### Finding the strain along [100] under uniaxial stress at which BaSrTi2O6 (Imm2) reaches a wanted band gap

Using CP2K with PBE, we search for the strain along [100] under uniaxial stress at which the band gap of BaSrTi2O6 (Imm2) equals 1.98 eV, allowing 0.01 eV. The geometries used here come from earlier relaxations with PBEsol. Runs can be performed at -1.2, 0, +1.2 and +2.4 %, but not at any intermediate setting.

At 0 %, the first result is 2.05 eV. This is too high, and one run does not show which way to go, so we try +2.4 %, which gives 2.17 eV. Drawing a straight line through the latest two points puts the target near -1.4 %. At -1.2 %, the closest setting, the result is 1.98 eV. That result meets the target of 1.98 eV within the tolerance, and we stop after three runs.